### Searching crystals that contain oxygen for a given maximum zone-centre phonon frequency without LO shift

Find, among 10 crystals that contain oxygen, one with a maximum zone-centre phonon frequency without LO shift of 1174.74 cm⁻¹ within 20.00 cm⁻¹. Each candidate is calculated in turn with PBEsol in the unnamed plane-wave code. From earlier calculations, the candidates have the following values of mean nearest-neighbour distance.

```
candidate	structure	mean nearest-neighbour distance (Å)
SrZr2PbO6	I-42m	2.19
La2MnCoO6	R-3	2.01
Mg4HfSiO8	F-43m	1.87
LiNb2O5	Cmmm	2.06
WSnO5	Pmc2_1	1.85
CO2	P3_221	1.39
ZnO	wurtzite	1.97
Ga3PO7	R3m	1.72
CeTeO	half-Heusler	2.87
MgTi2PbO6	Pmm2	1.92
```

Use the trend found earlier for crystals that contain oxygen: a larger mean nearest-neighbour distance mostly means a lower maximum zone-centre phonon frequency without LO shift.

The first candidate is CeTeO, with a maximum zone-centre phonon frequency without LO shift of 186.07 cm⁻¹. This is too low, so a crystal with a smaller mean nearest-neighbour distance comes next: Ga3PO7, with a mean nearest-neighbour distance of 1.72 Å. It gives 1108.53 cm⁻¹. Too low, so the next pick has a smaller mean nearest-neighbour distance: CO2, 1.39 Å, giving 1176.55 cm⁻¹. The search ends here: this crystal is the one sought, after three runs.